**Adjusting thickness of a film with (110) faces to set the ionisation energy of BeSnP2 (I-42d)**

The aim was an ionisation energy of 5.254 eV for BeSnP2 (I-42d), with a tolerance of 0.008 eV, reached by varying the thickness of a film with (110) faces. All runs were done in VASP at the PBEsol level. Runs were available for 3.8, 5.7, 7.6 and 9.5 Å, and only for these.

Starting at 9.5 Å, the calculation returned 5.236 eV. The first run used a setting at one end of the range and gave a value that was too low. The search therefore moved to the only side left and tried 7.6 Å, which gave 5.256 eV. Since this met the target within the tolerance, the search was complete after two runs.